The task in this exercise is to find the pressure that brings the mean nearest-neighbour distance of SiGe (C2/c) to 2.3742 Å, to within 0.0009 Å, using r2SCAN as implemented in GPAW. Calculations are available only at the following settings: 0, 0.5, 1, 1.5 and 2 GPa.

To start, we try 0 GPa, which gives 2.3837 Å.

So far the result is too high. We know that pressure usually brings the atoms closer together. Following that, the next run uses 1 GPa and yields 2.3746 Å.

That value lies close enough to the target of 2.3742 Å, and the search stops after two runs.